# Screening of crystals of space group R3m that contain carbon for a prescribed density

Which of 12 crystals of space group R3m that contain carbon has a density of 9.85 g/cm³, within 0.20 g/cm³? Candidates are calculated one after another with r2SCAN in GPAW 26.7.0.

The following table gives the mean atomic mass of each candidate, known in advance.

```
candidate,mean atomic mass (u)
Al2TeC,48.39
HfTiC,79.46
TiTaCN,63.71
BaCO3,39.47
HfWMoC2,96.46
TiNbCN,41.70
TiVWC2,61.33
TiMoSiC,45.98
TaMoSiC,79.25
TiVCN,31.21
TiTaSiC,67.23
Si3Ge3PbC,65.17
```

In choosing among the candidates, use is made of the observation that, for crystals of space group R3m that contain carbon, a higher mean atomic mass mostly goes with a higher density. For TiVWC2, the first candidate, the density comes out as 9.14 g/cm³. Since the value is too low, TiTaSiC is calculated next for its higher mean atomic mass of 67.23 u. The result is 8.25 g/cm³. TiTaSiC does not follow the rule of thumb, as its result moved away from the target. The mean atomic mass thus does not account for everything, and the search is continued. Since the value is too low, TaMoSiC is calculated next for its higher mean atomic mass of 79.25 u. The result is 9.73 g/cm³. The search among the crystals ends here, since this one fulfils the condition.